### Locating a wanted band gap among crystals that contain germanium

This section searches 10 crystals that contain germanium for one whose band gap is 1.593 eV, within 0.060 eV. Each candidate is calculated in turn with WC in Quantum ESPRESSO 7.5. The crystal structures had been relaxed with PBEsol before these calculations. Each candidate's mean atomic mass is known beforehand and is shown in the following table.

| candidate | structure | mean atomic mass (u) |
|---|---|---|
| Ni4Si3Ge | Pm | 48.96 |
| Mn6Fe3Si2Ge | P-3m1 | 52.16 |
| MoSiGe | I4mm | 65.55 |
| Pd8SiGe3 | Pmm2 | 91.44 |
| Si3Ge3N8 | C2 | 29.59 |
| Si11Ge3 | Imm2 | 37.63 |
| ZrTi2GeO8 | Cmm2 | 32.30 |
| GeSnO4 | Cmmm | 42.56 |
| Cs2GeSnCl6 | P4/mmm | 66.99 |
| YAlGe | Cmcm | 62.84 |

Since earlier results for crystals that contain germanium show that those with a higher mean atomic mass mostly have a smaller band gap, the mean atomic mass of each candidate offered a guide to where its band gap would lie. The search starts with Mn6Fe3Si2Ge, which gives a band gap of 0.000 eV. The result is too low. Turning to a lower mean atomic mass, the next candidate is Si3Ge3N8 (29.59 u), which gives 2.875 eV. According to a straight line through the last two results, a mean atomic mass of about 39.65 u should meet the target. The closest of the remaining crystals is Si11Ge3, with 37.63 u, which gives 0.364 eV. The last two results, joined by a straight line, point to a mean atomic mass of about 33.69 u. Running ZrTi2GeO8 (32.30 u), the nearest remaining, gives 1.595 eV. The crystal therefore meets the condition, and no further candidates need to be checked.